Setting the Poisson's ratio of AlGaSbP (Pmm2) by varying the strain along [010] under uniaxial stress

We search for the strain along [010] under uniaxial stress that sets the Poisson's ratio of AlGaSbP (Pmm2) to 0.285 within 0.001. Each run uses PBEsol in Quantum ESPRESSO 7.5. Calculations are available only at -3.6, -2.4, -1.2 and 0 %.

We begin with −2.4 %, which gives 0.273.
The first value is too low. To learn which way to move, we run at −3.6 %. This gives 0.285.
The search is complete after two runs, as this result lies within the tolerance.